Using UPET with PET-MAD-S 1.6, we calculate the Debye temperature of 12 crystals that contain arsenic one at a time until one comes within 10 K of 476 K.

The mean atomic mass is already known for each candidate and is listed below.

| candidate | mean atomic mass (u) |
|---|---|
| Cs2AgAsCl6 (Fm-3m) | 66 |
| ZnPtAs2 (R3m) | 103 |
| GaIn4As2N3 (R3m) | 72 |
| Al3GaSb2As2 (Pm) | 68 |
| Zr4GeAs7 (Pm) | 80 |
| GaIn4BAs3P3 (Cm) | 71 |
| Na2Be2SbAs (P-6m2) | 43 |
| Al7As5P2 (R3m) | 45 |
| Al2Ga4In2As5N3 (Pm) | 61 |
| Ga5AsN4 (I-4m2) | 48 |
| Al3AsP2 (P3m1) | 36 |
| AlIn3SbAsP2 (Ima2) | 79 |

For crystals that contain arsenic, a higher mean atomic mass has mostly gone along with a lower Debye temperature in earlier results. That trend guides which candidate to try.

First up is GaIn4BAs3P3, which gives 312 K.

That is too low, so we turn to a crystal with a lower mean atomic mass: Na2Be2SbAs, whose mean atomic mass is 43 u. It gives 347 K.

The value falls short, so we move to Al3AsP2, with a lower mean atomic mass of 36 u, and obtain 475 K.

This crystal fits the target of 476 K, which ends the search.